Which strain along [010] under uniaxial stress brings the density of TaNb4C5 (C2/m) to 9.184 g/cm³ within 0.010 g/cm³? Runs with PBEsol in VASP answer this. Calculations exist for -3, -1.5, 0, +1.5 and +3 % and for no other settings.

Starting at 0 % yields 9.251 g/cm³. The current value is too high, and stretching a crystal usually lowers its density. We therefore try +1.5 % and get 9.182 g/cm³. The result meets the tolerance. We stop here.